Tuning the band gap of BN (P-6m2) by number of layers

This study addressed the number of layers required for a band gap of 4.261 eV in BN (P-6m2), within 0.020 eV. The band gap was calculated with LDA using Quantum ESPRESSO 7.5. Only the settings 1, 2, 3 and 5 layers were available for the calculations.

We started at 5 layers and obtained 4.226 eV.

Since the opening run at an outermost setting fell short of the target, the search continued on the one remaining side, with 2 layers, which yielded 4.321 eV.

The results at 2 layers and 5 layers bracketed the target. A run at 3 layers, within this interval, gave 4.274 eV.

The result was accordingly accepted as matching the target of 4.261 eV, and the search was stopped.

The runs were performed in the sequence given in the following table.

| layers | band gap (eV) |
|---|---|
| 5 | 4.226 |
| 2 | 4.321 |
| 3 | 4.274 |